The task is to find which of 13 crystals of space group P3m1 has a minimum direct gap of 5.5 eV, to within 0.2 eV. Calculations with HSE06@PBE in GPAW 26.7.0 give the minimum direct gap of one candidate at a time. The structures we use had previously been relaxed with a different method, PBE.

The following table gives the known mean atomic mass of all candidates.

```
candidate,mean atomic mass (u)
AlGa2B3N6,23.57
Ga5In3P8,58.80
Al3As2P,43.63
GaAl3N4,25.84
KTlSnF6,52.91
Y3Al2BN6,34.63
GaAlSb2,85.06
Al3BN4,18.47
Tl9Sb2AsS9,116.50
MgZn3Se2S2,55.31
Mg2Hg4SeS5,90.85
B2SbP,43.59
AlB2P3,23.59
```

The search draws on a trend among crystals of space group P3m1: in earlier results, those with a higher mean atomic mass mostly show a smaller minimum direct gap.

1. The first candidate is GaAl3N4, and its minimum direct gap is 4.5 eV.
2. To raise the result, the next candidate is Al3BN4, whose mean atomic mass of 18.47 u is lower. It gives 5.5 eV.

The search therefore ends with this crystal, after two runs.